The task is to bring the minimum direct gap of Li2TaNbO6 (R-3) to 2.92 eV, within 0.01 eV, by changing the pressure. Each run is a PBE calculation in SIESTA. We can only run the calculation at 0, 2, 4 and 8 GPa. No other settings are available.

The first setting is 0 GPa. It gives 2.87 eV. The first setting lies at the end of the range. Its value is too low. So the search continues on the one side that is left, with 4 GPa. This gives 2.92 eV. That is within the tolerance, so the search stops here.